## A screen of crystals that contain bismuth by volume per atom

Which of 12 crystals that contain bismuth has a volume per atom of 13.59 Å³, within 0.80 Å³? The volume per atom was calculated for one candidate at a time with r2SCAN+D3(BJ)-ATM in the unnamed plane-wave code. For every candidate, the mean atomic mass is known beforehand and given below.

```
candidate,structure,mean atomic mass (u)
Ba2TaBiO6,R-3,76.1
In3BiTe5Se,Cm,127.0
CuBiH4,Cmmm,46.1
Bi4Se3O3,C2,112.1
TaBiBr8,P2/m,102.9
BaNaTiBiO6,F-43m,51.3
GaInBiAs,R3m,117.1
CuBiCl4,C2/m,69.1
LaBiO4,C2/c,68.6
Sn2Bi2O7,Fd-3m,69.8
Ga2In2BiSbAs2,Pm,106.2
Bi3Te2Se,P-3m1,160.2
```

For crystals that contain bismuth, earlier results indicate that the volume per atom is mostly larger where the mean atomic mass is higher. The choice of candidates follows this tendency.

The first candidate is Bi3Te2Se, whose volume per atom comes out as 33.36 Å³. The next candidate is Sn2Bi2O7, selected for its lower mean atomic mass of 69.8 u, since the previous value was too high. Its result is 13.55 Å³. Since the value is within the tolerance, this crystal is identified as the one sought, and no further candidates need to be examined.